Picking a crystal by its effective hole mass among crystals of space group Cm

Which of these 11 crystals of space group Cm has an effective hole mass of 0.260 mₑ, within 0.020 mₑ? We calculate the effective hole mass one candidate at a time with PBEsol in VASP. For each candidate, the band gap is already known from earlier calculations, as listed here.

```
candidate,band gap (eV)
AlGa3In2AsP5,0.99
Mg3Zn2Cd4Se9,1.09
SrHfTa2O8,3.18
Al2GaBN4,3.39
In8SeS7,0.74
Si2GeSn3N8,1.13
Al5InSb4As2,0.50
Zn3CdTeSe2S,0.79
ZnCd3TeSe2S,0.54
Cd4Pb4SeS7,1.28
Al3Ga2AsP4,1.41
```

For crystals of space group Cm, earlier results point to a pattern: when the band gap is larger, the effective hole mass is mostly larger as well. We choose candidates with that in mind.

1. We start with Cd4Pb4SeS7: 0.540 mₑ.
2. Since that is too high, we choose Zn3CdTeSe2S, with a smaller band gap of 0.79 eV, and obtain 0.220 mₑ.
3. The result falls short, so we pick AlGa3In2AsP5, whose band gap is larger at 0.99 eV. We get 0.222 mₑ.
4. Too low. We move to a larger band gap and take Mg3Zn2Cd4Se9, with 1.09 eV, which gives 0.254 mₑ.

The search stops with this crystal, since it is the one we were looking for.